### Locating the biaxial strain in the (001) plane at which TaSiSnC (Pmm2) attains a prescribed volume per atom

The question here is at which biaxial strain in the (001) plane the volume per atom of TaSiSnC (Pmm2) reaches 16.404 Å³, within 0.040 Å³, and calculations with PBEsol in GPAW are used to answer it. Only the settings -2.4, -1.6, -0.8 and 0 % are open to calculation, which means that the value in question has to be located within this fixed set.

We begin at 0 %, where the calculation gives 16.518 Å³. It is known that stretching a crystal usually gives it more volume. With the current value too high, this fixes the side on which the search must continue, and the run with −0.8 % returned 16.324 Å³. Although the results for −0.8 % and 0 %, which are neighbours among the available settings, bracket 16.404 Å³, neither falls within the tolerance, and the search closes without success. The closer result belongs to −0.8 %, at 16.324 Å³, and a linear interpolation places the target at roughly −0.47 %.